Crystals of space group P6_3/mmc: screening by elastic constant C11

Which of 13 crystals of space group P6_3/mmc has an elastic constant C11 of 122.1 GPa, within 7.0 GPa? To answer this, the elastic constant C11 is computed for each candidate in turn, with optB88-vdW in CP2K 2026.2. The table below lists the mean nearest-neighbour distance of each candidate as obtained in earlier calculations.

| candidate | mean nearest-neighbour distance (Å) |
|---|---|
| Ge | 2.5006 |
| InSe | 2.6969 |
| ReTe2 | 2.7402 |
| MoSe2 | 2.5679 |
| WTe2 | 2.7678 |
| WSe2 | 2.5574 |
| WS2 | 2.4231 |
| BP | 1.8549 |
| Si | 2.3613 |
| LiTaSe2 | 2.6466 |
| GaP | 2.2724 |
| LiTaTe2 | 2.8540 |
| Sn | 2.8943 |

The choice was guided by a trend found in earlier results for crystals of space group P6_3/mmc: where the mean nearest-neighbour distance is larger, the elastic constant C11 is mostly lower.

The search begins with WS2, which gives 239.8 GPa. This result is too high, so a crystal with a larger mean nearest-neighbour distance is taken next: WTe2, with 2.7678 Å. It gives 124.1 GPa. This crystal is therefore the one sought.